We look for the biaxial strain in the (0001) plane that brings the volume per atom of BiSe (P-3m1) to 28.801 Å³, with a tolerance of 0.030 Å³, using PBE+D3(BJ) calculations in GPAW 26.7.0. Calculations are possible at -2.4, -1.6, -0.8 and 0 %, but not at any setting in between.

Starting at 0 %, we obtain 28.990 Å³. The current value is too high, and stretching a crystal usually gives it more volume. This points towards −1.6 %, where the result is 28.623 Å³. From a straight line through the two most recent points, the target lies near −0.82 %. At −0.8 %, the nearest available setting, the result is 28.806 Å³. This result is close enough to the target, so no further runs are needed.